Finding the share of In replaced by Ga that gives InN (zinc blende) the wanted bulk modulus

So here's the problem: for InN (zinc blende), what share of In replaced by Ga gives a bulk modulus of 158.2 GPa, to within 2.0 GPa? We'll work it out with SevenNet-l3i5 calculations in SevenNet. The set of possible runs is limited to 0, 25, 50, 75 and 100 %.

At 25 %, the first calculation comes out at 137.6 GPa.

That's too low, but one run doesn't tell us which way to go, so we try 50 % next. It gives 147.2 GPa.

A linear estimate from the last two points puts the target near 79 %. So we go to 75 %, the closest available setting, and get 159.5 GPa.

This is close enough to the target of 158.2 GPa, and we can stop.